The question is which biaxial strain in the (0001) plane brings the maximum zone-centre phonon frequency without LO shift of HfSiC2 (R3m) to 788.70 cm⁻¹, within 2.00 cm⁻¹. Calculations with PBEsol in VASP answer it. The set of possible settings is limited to -2.4, -1.2, 0, +1.2 and +2.4 %.

Starting at 0 % yields 780.31 cm⁻¹.

That is too low. The direction is not yet clear, so a second run follows at -1.2 %. It gives 788.81 cm⁻¹.

This is close enough to 788.70 cm⁻¹. The search is complete.

By interpolation, the setting for exactly 788.70 cm⁻¹ is about -1.18 %.